The aim is to find the strain along [100] under uniaxial stress at which WMo3Se8 (Pmm2) attains a volume per atom of 20.71 Å³ (tolerance 0.01 Å³). Calculations with rev-vdW-DF2 in VASP are used to answer this. Calculations are available only at the following settings: 0, +0.75, +1.5 and +2.25 %.

At +0.75 %, the initial calculation yields 20.62 Å³. At this stage the result is too low. It is known that stretching a crystal usually gives it more volume. The search therefore moves to +1.5 %, where the value is 20.71 Å³. This lies within the tolerance, and the search ends here.